Volume per atom among crystals that contain silicon

Exercise: which of 11 crystals that contain silicon has a volume per atom of 10.57 Å³, within 0.50 Å³? The volume per atom is calculated one candidate at a time with PBE in VASP. For all candidates, the mean atomic mass is available beforehand:

\begin{tabular}{lrr}
\hline
candidate & structure & mean atomic mass (u) \\
\hline
Si3B5 & P1 & 17.3 \\
Si5Te & Cmmm & 44.7 \\
RuSi4 & Pm-3m & 42.7 \\
SiGe & P4\_322 & 50.4 \\
Al3Si2F & P3m1 & 26.0 \\
SiC & Imm2 & 20.0 \\
Ga2SiS & P4mm & 49.9 \\
Si3Br2 & P4/mbm & 48.8 \\
BaSi2C2 & Cmmm & 43.5 \\
Sr4TmSi & P-6m2 & 91.2 \\
LuBeSi4 & P-3m1 & 49.4 \\
\hline
\end{tabular}

Earlier results for crystals that contain silicon show that those with a higher mean atomic mass mostly have a larger volume per atom. This guides the choice of the next candidate. For LuBeSi4, the first candidate, the calculation gives 15.84 Å³. The value exceeds the target, so the choice moves to a lower mean atomic mass. RuSi4 (42.7 u) gives 19.45 Å³. This departs from the rule of thumb, since the result for RuSi4 moved away from the target. The mean atomic mass is not all that counts. The search continues. With the result too high, a candidate with a lower mean atomic mass is selected, namely SiC at 20.0 u. It yields 10.51 Å³. The result for SiC, 10.51 Å³, satisfies the condition. The search ends after three runs.